The aim was to find the strain along [0001] under uniaxial stress at which the volume per atom of Mg4SiSnO8 (P3m1) reached 11.492 Å³, within 0.004 Å³. This was determined by calculations with revTPSS in VASP. Runs were possible only at the following settings: 0, +0.5, +1 and +1.5 %.

At +0.5 %, the initial calculation yielded 11.435 Å³. The current value was too low, and because stretching a crystal usually gives it more volume, the search turned to the side this implied. At +1 % the result was 11.462 Å³. Drawing a straight line through the two most recent results gave an estimate of about +1.56 %. At +1.5 %, the nearest setting available, the value was 11.490 Å³. The value was within the tolerance, so the search concluded after three runs.